Search over biaxial strain in the (0001) plane for a wanted volume per atom of Pt5Te3Se6S (P3m1)

At which biaxial strain in the (0001) plane does the volume per atom of Pt5Te3Se6S (P3m1) reach 21.644 Å³ within 0.040 Å³? Determined by calculations with r2SCAN+D3(BJ) in VASP 6.6.1. Of all settings, only -1, -0.5, 0, +0.5 and +1 % can be used for runs.

First run at 0 % gives 21.852 Å³. The value is too high, and the direction is not yet known. A second run at +1 % gives 21.563 Å³. A straight line through the last two results points to about +0.72 %. The nearest setting, +0.5 %, gives 21.741 Å³. Search ended without a match. Results for the adjacent settings +0.5 % and +1 % enclose 21.644 Å³ but are outside tolerance. +1 % comes closest with 21.563 Å³, and a straight line between the two crosses the target near +0.77 %.